We want the pressure that brings the mean nearest-neighbour distance of Ti2CS (P6_3/mmc) to 2.195 Å, to within 0.001 Å. Calculations with PET-OMAD-S in UPET 0.3.1 are used to find it. Runs are limited to 0, 2, 4 and 8 GPa, and no other setting can be chosen.

The first run, at 0 GPa, gives 2.224 Å. The next run uses 2 GPa. It was chosen because the value so far is too high and because pressure usually brings the atoms closer together. The result is 2.216 Å.

A straight line through the last two runs reaches the target at about 7.3 GPa. The nearest setting available is 8 GPa, which gives 2.195 Å. Since this is close enough to 2.195 Å, within the tolerance, no further runs are needed. The search took three runs in total.

All runs described so far are summarized below, listed in the order they were performed.

```json
[
  {"pressure (GPa)": 0, "mean nearest-neighbour distance (Å)": 2.224},
  {"pressure (GPa)": 2, "mean nearest-neighbour distance (Å)": 2.216},
  {"pressure (GPa)": 8, "mean nearest-neighbour distance (Å)": 2.195}
]
```